For TaSe2 (P6_3/mmc), the pressure is sought at which the c-axis product of resistivity and mean free path comes to 27.95 ×10⁻¹⁶ Ω m² within 3.00 ×10⁻¹⁶ Ω m². The runs use PBE+D3(BJ) in VASP. Calculations are available only at the following settings: 0, 1, 2 and 4 GPa.

The run at 0 GPa comes first and gives 88.46 ×10⁻¹⁶ Ω m². A value that is too high at an extreme setting leaves one direction open. The search moves to 1 GPa, which gives 48.51 ×10⁻¹⁶ Ω m². Moving further in the same direction, the run at 2 GPa gives 41.76 ×10⁻¹⁶ Ω m². By a linear estimate, the target lies at about 4.0 GPa. The next run uses the nearest available setting, 4 GPa, and gives 29.64 ×10⁻¹⁶ Ω m². This is within the tolerance, which ends the search after four runs.